Which of 10 crystals that contain niobium has a Debye temperature of 531.4 K, within 10.0 K? Candidates were calculated one at a time using PET-MAD-S 1.6 in UPET. The candidates and their known mean atomic mass were as follows.

```
candidate,mean atomic mass (u)
Ta2NbWC4 (R3m),85.8
Hf2Nb2CN3 (R-3m),74.6
Nb5MoAs3C3 (P3m1),68.4
Nb6C2N (P312),66.2
NbW3 (Cmmm),161.1
Nb3W (Fm-3m),115.6
Ta2NbCN2 (P-6m2),82.5
TiTa2NbC4 (R3m),68.8
ZrHfNb2N4 (Pmm2),63.9
Ta3NbP4 (C2),95.0
```

Previous results for crystals that contain niobium had shown that a higher mean atomic mass was mostly accompanied by a lower Debye temperature, and the next pick was based on this.

The first candidate was TiTa2NbC4, with a Debye temperature of 574.8 K. The value was above the target. Ta2NbCN2 followed, with a higher mean atomic mass of 82.5 u, and yielded 565.8 K. To bring the value down, a higher mean atomic mass was needed. Ta3NbP4, at 95.0 u, was calculated and returned 415.1 K. By linear estimate, the target corresponded to a mean atomic mass of about 85.4 u. Ta2NbWC4 was the closest remaining match at 85.8 u and gave 496.7 K. Result: no crystal found. The rule used for the search, together with the results obtained, indicated a mean atomic mass between 82.5 u and 85.8 u. None of the candidates not yet tried lay within those limits. The closest was Ta2NbCN2, at 565.8 K. In total, four runs were made.